At which pressure does the volume per atom of LaLuRu6Si4 (P6/mmm) come to 15.88 Å³, within 0.02 Å³? Calculations with r2SCAN in VASP 6.6.1 are used to answer this. No runs can be made at settings other than 0, 1.5, 3 and 4.5 GPa.

The search begins at 4.5 GPa, which gives 15.84 Å³. The value so far is too low. Since pressure lowers the volume per atom, the next setting is 1.5 GPa, which gives 16.08 Å³. Runs at 1.5 GPa and 4.5 GPa lie on either side of the target, so 3 GPa is tried in between, giving 15.96 Å³. The search ends without a setting inside the tolerance. Of the two neighbours 3 GPa and 4.5 GPa, which bracket 15.88 Å³, the closer result comes from 4.5 GPa, with 15.84 Å³. Interpolating linearly between them gives about 4.0 GPa.